Share of P replaced by As required for a given formation energy in AlGa2In2P5 (Cm)

Calculations (PBEsol, VASP) are used to find at which share of P replaced by As the formation energy of AlGa2In2P5 (Cm) equals -0.333 eV/atom, to within 0.006 eV/atom. Calculations can be carried out at 0, 40, 60, 80 and 100 % and at no other settings.

The first run is made at 40 %. Result: -0.314 eV/atom. The value is above the target. A second run at 60 % is made to find the direction and gives -0.298 eV/atom. A straight line through the last two runs reaches the target at about 16 %. The nearest available setting, 0 %, gives -0.344 eV/atom. The search ends without a match. 0 % and 40 % are adjacent settings whose results bracket the target of -0.333 eV/atom, yet both fall outside the tolerance. 0 % comes closest, at -0.344 eV/atom. Linear interpolation between them gives about 15 % for the target.